# Search over pressure for a target density in LiCl (rock salt)

This section follows a search for the pressure that brings the density of LiCl (rock salt) to 2.110 g/cm³, with a tolerance of 0.020 g/cm³, based on PBE runs in Quantum ESPRESSO 7.5. Runs are available at 0, 2, 4 and 6 GPa and at no other settings, which means the setting in question can only be one of these.

At 6 GPa, the first value obtained is 2.369 g/cm³. It is known that pressure raises the density. With the current value too high, this pointed the search toward 2 GPa, and the run there gave 2.179 g/cm³.

A straight line through the last two runs reaches the target at about 0.5 GPa, so the nearest available setting, 0 GPa, is taken next and gives 2.061 g/cm³. The settings 0 GPa and 2 GPa sit next to each other and their results enclose 2.110 g/cm³, but both fall outside the tolerance. Of the two, 0 GPa comes closest, at 2.061 g/cm³. A straight line drawn between the results meets the target at roughly 0.8 GPa.